## Target minimum direct gap within crystals of two elements

Among 8 crystals of two elements, the search looks for a minimum direct gap of 8.8 eV, within 0.2 eV. Each candidate is calculated in turn with LDA+SOC in Elk. All crystal structures had first been relaxed with PBE.

Known mean atomic masses of the candidates:

```
candidate    structure  mean atomic mass (u)
ScN        zinc blende                  29.5
PbTe         rock salt                 167.4
BN         zinc blende                  12.4
SiGe       zinc blende                  50.4
AlN        zinc blende                  20.5
TiGe       zinc blende                  60.2
GeTe         rock salt                 100.1
GaN        zinc blende                  41.9
```

Earlier results show a pattern for crystals of two elements. Those with a higher mean atomic mass mostly have a smaller minimum direct gap, which guides the next pick. First: SiGe, with a minimum direct gap of 1.1 eV. The result falls short, so the search moves to a lower mean atomic mass: BN (12.4 u) yields 8.7 eV. That matches the target of 8.8 eV, so this is the crystal sought. The search ends after two runs.